At which strain along [100] under uniaxial stress does the minimum direct gap of AlInCu2O4 (C2/m) come to 1.581 eV, within 0.003 eV? We find out with r2SCAN+D3(BJ) in VASP. Before these calculations we relax all structures with PBEsol. We can run the calculation only at -1, -0.5, 0, +0.5 and +1 %.

We begin with −1 %. This gives 1.587 eV. The first run used a setting at one end of the range and gave a value that is too high. Only settings on one side remain. The next run therefore uses 0 %, which gives 1.544 eV. The results at −1 % and 0 % bracket the target. The next run, at −0.5 %, lies between them and yields 1.573 eV. The search ends without a match. Results for −1 % and −0.5 % bracket the target of 1.581 eV, but both miss the tolerance. We report −1 % as the closest, at 1.587 eV. Linear interpolation puts the target near −0.79 %.

For reference, the table collects all runs in order.

\begin{tabular}{lr}
\hline
strain (\%) & minimum direct gap (eV) \\
\hline
-1 & 1.587 \\
0 & 1.544 \\
-0.5 & 1.573 \\
\hline
\end{tabular}